Selecting from sheets that contain selenium by electron affinity

The task is to find, among 14 sheets that contain selenium, one whose electron affinity is 3.264 eV to within 0.070 eV. Each candidate is calculated in turn with PBE0@PBE in GPAW 26.7.0. Before these calculations, the structures had been relaxed with r2SCAN+D3(BJ), which is not the method used for the values here.

The table below lists the band gap of each candidate, taken from earlier calculations.

```
candidate,form,band gap (eV)
Zr2Se3S,2 layers,2.1
As2Se3,2 layers,3.0
AlSe,single layer,3.0
Sn2Se3S,2 layers,2.2
Bi2Se3,3 layers,1.4
HfSeS,2 layers,2.3
WSeS,2 layers,2.4
Zr2Hf3SeS9,single layer,2.7
SnSeS,single layer,2.4
WSe2,4 layers,2.2
Hf3Se5S,single layer,2.2
GaSe,single layer,3.6
HfSe2,single layer,2.1
Sb4Se3S3,2 layers,2.1
```

We can use what is known about sheets that contain selenium. In earlier results, those with a larger band gap mostly had a smaller electron affinity, and we choose the next candidate accordingly.

1. We start with Sn2Se3S. Its electron affinity is 4.710 eV.
2. To bring the result down, we pick a crystal with a larger band gap, namely As2Se3 at 3.0 eV. The calculation gives 3.219 eV.

That is within the tolerance, so this crystal is the one we wanted.